Goal: find among 10 crystals of space group P2_1/m that contain oxygen one with a density of 4.75 g/cm³ within 0.10 g/cm³. Candidates are calculated one after another using MACE-MPA-0+D3(BJ) in MACE. The table lists the mean atomic mass of all candidates, known beforehand.

| candidate | mean atomic mass (u) |
|---|---|
| CsPH2O4 | 29 |
| Nb2O5 | 38 |
| AuSO3 | 55 |
| TaVO5 | 45 |
| AgSO3 | 38 |
| CdBiBrO2 | 87 |
| CuSO3 | 29 |
| SrSO3 | 34 |
| BaSeO3 | 53 |
| ZnSnO2 | 54 |

Guide for this search: among crystals of space group P2_1/m that contain oxygen, those with a higher mean atomic mass mostly have a higher density. This comes from earlier results.

Starting candidate: TaVO5, with 6.05 g/cm³.

The value is too high, so the search moves to a lower mean atomic mass. CsPH2O4 has 29 u, and its result is 3.25 g/cm³.

The result is below the target. AgSO3 has a higher mean atomic mass (38 u) and is tried next. It gives 4.81 g/cm³.

With 4.81 g/cm³, AgSO3 meets the target. Three runs were needed.